The task is to find the biaxial strain in the (001) plane at which Sr2CaRuO6 (I4/m) has a mean nearest-neighbour distance of 2.0740 Å, to within 0.0007 Å. Each run uses r2SCAN in the unnamed code. Runs can only be done at -2.4, -1.6, -0.8 and 0 %. Nothing in between is available.

At 0 %, the first calculation yields 2.0791 Å. We know that stretching a crystal usually moves its atoms apart. With the value so far too high, the next setting to try is −0.8 %. It gives 2.0743 Å. The target of 2.0740 Å is met within the tolerance, and the search finishes after two runs.